You vary the strain along [1-100] under uniaxial stress for Ga3InTe4 (P3m1) until its uniaxial stress comes to −0.542 GPa within 0.080 GPa. The calculations run in the unnamed plane-wave code with rVV10. You can run the calculation only at -1.5, -0.75, +0.75 and +1.5 %.

A first calculation at −1.5 % gives −0.784 GPa.

So far the result is too low. We know that more stretching needs more tensile stress. This tells us which side to search, and the next run uses +0.75 %, which gives 0.382 GPa.

From a linear estimate, the target lies at about −1.03 %. You run the nearest setting, −0.75 %, which gives −0.392 GPa.

The target of −0.542 GPa lies between the results for −1.5 % and −0.75 %, which are neighbours among the available settings. Neither result falls within the tolerance, so the search ends without a match. The closest is −0.75 % with −0.392 GPa, and linear interpolation puts the target at about −1.04 %.